Runs with GFN1-xTB in tblite 0.8.0 were used to locate the share of Si replaced by Ge at which the band gap of SiC (single layer) equals 2.366 eV to within 0.040 eV. The set of possible settings is fixed: 0, 25, 50, 75 and 100 %.

A first calculation at 50 % returns 2.550 eV. That is too high, and one run does not show which way to go, so the second run is at 0 %. It gives 3.265 eV. The last step went the wrong way, so the next run is at 100 %, on the other side. It gives 2.380 eV. At 100 % the result is 2.380 eV, so the target is met after three runs.